Screening crystals of two elements for a prescribed volume per atom

Which of 12 crystals of two elements has a volume per atom of 8.60 Å³, within 0.80 Å³? Candidates are calculated one at a time with B3LYP in VASP 6.6.1. The table gives the known mean atomic mass for every candidate.

```
candidate    structure  mean atomic mass (u)
CdSe       zinc blende                    96
InAs           WC type                    95
SrO          rock salt                    52
BaS          rock salt                    85
MnO          rock salt                    35
GaAs       zinc blende                    72
AlFe         CsCl type                    41
CdS          rock salt                    72
HfO2          fluorite                    70
BAs        zinc blende                    43
AlN          rock salt                    20
NaCl         rock salt                    29
```

We rely on a trend found in earlier results for crystals of two elements. A higher mean atomic mass there mostly comes with a larger volume per atom. This trend informs which candidate to try. For CdSe, the first candidate, the volume per atom is 30.53 Å³. The value lies above the target. The next choice is NaCl, with a lower mean atomic mass of 29 u. It gives 23.04 Å³. This result is too high, so the next candidate should have a lower mean atomic mass. It is AlN, with a mean atomic mass of 20 u, and gives 8.34 Å³. The result agrees with the target of 8.60 Å³ within the tolerance. This crystal is the one looked for.